**Picking one of the crystals that contain selenium by its minimum direct gap**

We search 8 crystals that contain selenium for a minimum direct gap of 0.32 eV. The tolerance is 0.08 eV. Candidates are calculated one at a time with PBE in FLEUR. The atomic positions and cells had already been relaxed with PBEsol.

For each candidate, the mean atomic mass is already known:

| candidate | structure | mean atomic mass (u) |
|---|---|---|
| FeSeS | Pmn2_1 | 55.63 |
| Ga2Tl2Te3Se | Fmm2 | 126.25 |
| ZnBeTeSe | P3m1 | 70.24 |
| MgSe | zinc blende | 51.64 |
| ZnSe | zinc blende | 72.18 |
| Y2SeO2 | P-3m1 | 57.76 |
| GePbTeSe | R3m | 121.60 |
| Mg3Te2Se | P-3m1 | 67.85 |

Earlier results for crystals that contain selenium show a trend. Those with a higher mean atomic mass mostly have a smaller minimum direct gap. We use this to guide the choice. The search begins with ZnBeTeSe, which gives 1.43 eV. We are above the target. We pick a crystal with a higher mean atomic mass. That is GePbTeSe, with 121.60 u, and it gives 0.45 eV. The result is too high. Ga2Tl2Te3Se has a higher mean atomic mass, namely 126.25 u. It comes out at 0.29 eV. This crystal is the one sought. The search took three runs.